Screening of crystals that contain aluminium for a target transverse speed of sound

Among 13 crystals that contain aluminium, a crystal with a transverse speed of sound of 3.77 km/s within 0.10 km/s is sought. The candidates are calculated one after another with PET-OMAD-S in UPET. Values of the volume per atom are available from earlier calculations for all candidates and are collected in the table below.

| candidate | volume per atom (Å³) |
|---|---|
| AlGa4In3As8 (Pm) | 24.721 |
| Al3Ag (Cmmm) | 16.283 |
| Al5In2P7 (R3m) | 21.789 |
| TiAlWSn3 (Cc) | 20.059 |
| Al3Ga3InN7 (Cm) | 11.504 |
| AlIn7Sb3As2P3 (Pm) | 28.649 |
| Sc6Al3GaN10 (Amm2) | 10.267 |
| Al2Ga3InN6 (Cm) | 11.691 |
| Al4RuMo (Cmmm) | 14.347 |
| Al3Cu2Ag (P2/m) | 14.160 |
| Li4Al4Si3Ge (P-43m) | 17.213 |
| AlGa2AsPN (C222_1) | 17.066 |
| Al2In3Sb3N2 (Imm2) | 22.716 |

In earlier results for crystals that contain aluminium, crystals with a larger volume per atom were mostly found to have a lower transverse speed of sound, and this was taken into account in choosing the next candidate.

Calculation of Al3Ga3InN7 as the first candidate yields 4.23 km/s. The value is too high, and Al3Cu2Ag, having a larger volume per atom of 14.160 Å³, is therefore examined. It gives 2.72 km/s. The last two results, joined by a straight line, indicate a volume per atom of approximately 12.313 Å³. The candidate closest to this, Al2Ga3InN6 (11.691 Å³), gives 4.13 km/s. After three runs, the search was concluded without a match. A volume per atom between 11.691 Å³ and 14.160 Å³ is indicated for the sought crystal by the guiding rule and the data collected, but no untried candidate lies within that range. The nearest result was that of Al2Ga3InN6, 4.13 km/s.